**Screening of crystals that contain silicon for band gap on the k-point mesh**

The search seeks, among 11 crystals that contain silicon, one with a band gap on the k-point mesh of 1.97 eV to within 0.10 eV, calculating each candidate in turn with PBE+U in VASP 6.6.1. Zero stands for any gap under 0.1 eV.

The table lists the formation energy of each candidate as obtained in earlier calculations.

```
candidate     structure  formation energy (eV/atom)
KFeSi2O6           C2/c                       -2.70
RbVSi3O9          P-6c2                       -2.91
RbCoSiO4           Pnma                       -2.32
NaCrSi2O6          C2/c                       -2.90
Mn3FeSiO7          P6_3                       -2.20
Gd2Fe5Si8         P-3m1                       -0.55
CsNiSi3O8            C2                       -2.69
Gd4Ir9Si5          R-3m                       -0.93
GdCo3Si2           Imma                       -0.69
Eu2Ga10AgSi2     P4/nbm                       -0.23
LiCrSi2O6          C2/c                       -2.93
```

The choice is guided by earlier results for crystals that contain silicon, in which the band gap on the k-point mesh is mostly smaller where the formation energy is higher.

1. Eu2Ga10AgSi2 is taken first and gives 0.00 eV.
2. Since the value is too low, Mn3FeSiO7 follows, with its lower formation energy of -2.20 eV/atom. The result is 0.00 eV.
3. Too low, so the search turns to a lower formation energy, choosing LiCrSi2O6 (-2.93 eV/atom), which gives 3.20 eV.
4. The last two results, joined by a straight line, point to a formation energy near -2.65 eV/atom. Among those left, CsNiSi3O8 at -2.69 eV/atom is closest, and it gives 2.00 eV.

This crystal meets the criterion, and the search concludes after four runs.